This search determines the biaxial strain in the (0001) plane that brings the density of HfWN2 (P-6m2) to 15.258 g/cm³, within 0.030 g/cm³. Calculations use PBEsol and are performed in VASP 6.6.1. Runs are available only at the following settings: 0, +1.5, +3 and +4.5 %.

The initial calculation at +4.5 % yields 14.615 g/cm³. As stretching a crystal usually lowers its density, a value that is too low indicates on which side to continue. The next run uses +3 % and yields 14.848 g/cm³. From a linear estimate the target lies at about +0.4 %. At 0 %, the nearest available setting, the value is 15.259 g/cm³. The tolerance is met. No further runs are made.